Using PBEsol in GPAW, I search for the thickness of a film with (010) faces that gives Zn2SeS (Cm) an ionisation energy of 5.888 eV, with a tolerance of 0.010 eV. The workflow only runs at a fixed set of settings, so I can choose among 3.9, 5.8, 7.8 and 9.7 Å and no other values.

The first run, at 3.9 Å, gives 6.145 eV. Because the first run, at the end of the range, gave a value that was too high, I could only move in one direction. I chose 7.8 Å and obtained 5.956 eV. Still short of the target, I go further in the same direction, to 9.7 Å, which gives 5.882 eV. This result is close enough to the target of 5.888 eV, and I end the search after three runs.